The pressure at which WMo3Se2S6 (Cm) reaches a set mean nearest-neighbour distance

This section looks for the pressure that gives WMo3Se2S6 (Cm) a mean nearest-neighbour distance of 2.407 Å, within 0.001 Å. All runs use PBE+D3(BJ) in VASP. Calculations are available only at 0, 2, 4 and 6 GPa.

The search starts at 0 GPa. The result is 2.420 Å. A result that is too high calls for a change of setting. The change is chosen because pressure usually brings the atoms closer together. 2 GPa is taken next. It yields 2.413 Å.

A straight line through the last two runs reaches the target at about 3.7 GPa. The nearest available setting is 4 GPa. It gives 2.407 Å. The target of 2.407 Å is reached within the tolerance. The search ends after three runs.